The question is which of 15 films with (111) faces has a work function of 4.463 eV, within 0.060 eV. The work function was calculated for one candidate at a time, with PBE in the unnamed code. From earlier calculations, the mean nearest-neighbour distance is already available for all candidates:

<table>
<tr><th>candidate</th><th>crystal structure</th><th>film</th><th>mean nearest-neighbour distance (Å)</th></tr>
<tr><td>Ni3Pt(111)</td><td>Cu3Au type</td><td>4.2 Å</td><td>2.5127</td></tr>
<tr><td>MnPt3(111)</td><td>Cu3Au type</td><td>6.8 Å</td><td>2.7516</td></tr>
<tr><td>Ta(111)</td><td>bcc</td><td>22.0 Å</td><td>2.8058</td></tr>
<tr><td>Cu3Pt(111)</td><td>Cu3Au type</td><td>10.8 Å</td><td>2.6107</td></tr>
<tr><td>Mn3Ga2Fe3(111)</td><td>–</td><td>8 Å, Mn at the surface</td><td>2.5735</td></tr>
<tr><td>TaIr3(111)</td><td>Cu3Au type</td><td>4.5 Å</td><td>2.6062</td></tr>
<tr><td>Ag(111)</td><td>fcc</td><td>12.0 Å</td><td>2.9160</td></tr>
<tr><td>Tl2WCl6(111)</td><td>Fm-3m</td><td>17.4 Å</td><td>2.6001</td></tr>
<tr><td>FeNi6Pt(111)</td><td>–</td><td>8 Å, Fe at the surface</td><td>2.4989</td></tr>
<tr><td>In3Sn(111)</td><td>–</td><td>9 Å, Sn at the surface</td><td>3.1305</td></tr>
<tr><td>Pd(111)</td><td>fcc</td><td>6.8 Å</td><td>2.7881</td></tr>
<tr><td>YPb3(111)</td><td>Cu3Au type</td><td>8.5 Å</td><td>3.3253</td></tr>
<tr><td>PdSe2(111)</td><td>Pa-3</td><td>7.3 Å</td><td>2.5157</td></tr>
<tr><td>InAg3(111)</td><td>Cu3Au type</td><td>4.9 Å</td><td>2.9908</td></tr>
<tr><td>Cs2MoCl6(111)</td><td>Fm-3m</td><td>12.2 Å</td><td>2.6850</td></tr>
</table>

The choice of the next candidate is guided by earlier results for films with (111) faces, in which a larger mean nearest-neighbour distance mostly coincided with a smaller work function. The calculation for Cu3Pt(111), the first candidate, gives 5.031 eV. Since the result is above the target, I chose a crystal with a larger mean nearest-neighbour distance, namely Ag(111) (2.9160 Å), which gave 4.428 eV. That matches the target of 4.463 eV, so this crystal is the one looked for.